How the biaxial strain in the (0001) plane controls the volume per atom of TiMoN2 (P-6)

In this exercise we ask at which biaxial strain in the (0001) plane the volume per atom of TiMoN2 (P-6) reaches 11.0 Å³, within 0.1 Å³. We answer the question with PBEsol calculations in VASP 6.6.1. Only 0, +1.5, +3 and +4.5 % are available as settings for the runs, and any answer must be chosen from among them.

Our first run is at 0 %, and it comes out at 10.2 Å³.

Since the value is too low and stretching a crystal usually gives it more volume, there is no need to test settings on the other side. The next run, at +1.5 %, produces 10.5 Å³.

Fitting a straight line through the last two runs, we expect the target at about +4.0 %, so the next run is at +4.5 %, the nearest possible setting. It gives 11.0 Å³.

That is close enough to the target of 11.0 Å³, and the search stops after three runs.

The following table gathers the runs just described, keeping the order in which they were done.

| strain (%) | volume per atom (Å³) |
|---|---|
| 0 | 10.2 |
| 1.5 | 10.5 |
| 4.5 | 11.0 |